Screening of crystals that contain titanium with respect to density

Which of 12 crystals that contain titanium has a density of 3.368 g/cm³, within 0.200 g/cm³, was determined by calculating the density of the candidates one by one with PBE in the unnamed plane-wave code.

The candidates are listed below together with their known mean atomic mass.

| candidate | structure | mean atomic mass (u) |
|---|---|---|
| Ti7Al5Re8 | P1 | 98.0 |
| ZrTi2B3 | P-3m1 | 36.6 |
| TiSi2 | cubic Laves | 34.7 |
| TiZn4N | P3m1 | 53.9 |
| BaTiO3 | P6/mmm | 46.6 |
| Ti3W | Cu3Au type | 81.9 |
| TiTl2H4 | I4/mmm | 65.8 |
| Ti3Al2 | P6/mmm | 39.5 |
| Ti2SiSe2 | P6/mmm | 56.4 |
| TiAl3 | P6_3/mmc | 32.2 |
| PbTiO3 | cubic perovskite | 60.6 |
| Ti3AlC | Pm-3m | 36.5 |

For crystals that contain titanium, earlier results indicate that the density is mostly higher when the mean atomic mass is higher. This relation was applied in selecting the candidates. Initially, ZrTi2B3 was calculated, and its density was found to be 4.794 g/cm³. As the value was too high, TiSi2 was taken next because of its lower mean atomic mass of 34.7 u. A value of 4.164 g/cm³ was obtained. Since the value exceeded the target, TiAl3, with a lower mean atomic mass of 32.2 u, was calculated next, yielding 3.382 g/cm³. With 3.382 g/cm³, TiAl3 satisfies the target of 3.368 g/cm³, and the search was concluded after three runs.